We want the pressure that brings the density of TiTaW2N4 (P3m1) to 11.405 g/cm³, to within 0.010 g/cm³. Calculations with PET-OMAD-S in UPET 0.3.1 are used to find it. In this workflow the setting can take the values 0, 1.5, 3, 4.5 and 6 GPa and nothing in between.

A first run at 4.5 GPa yields 11.537 g/cm³. The current value is too high. Since pressure raises the density, the next setting has to lie on the side that corrects this, which is 3 GPa. It gives 11.474 g/cm³. The linear estimate from the last two runs is about 1.4 GPa, so the next run is at 1.5 GPa, the nearest available setting. It gives 11.409 g/cm³. That is close enough to 11.405 g/cm³ to fall within the tolerance, and the search stops after three runs.